We look for the thickness of a film with (11-20) faces that gives CdGeN2 (P3m1) an ionisation energy of 5.194 eV, within 0.020 eV. Each run is a PBEsol calculation in Quantum ESPRESSO 7.5. Pick the setting from this list: 4.9, 6.6, 8.2 and 9.8 Å. Other values cannot be run.

First we calculate at 4.9 Å. This gives 5.345 eV. Our first run took an end setting. The value came out too high. So we can only move in one direction. We try 6.6 Å and get 5.194 eV. The result is within the tolerance. The search is done.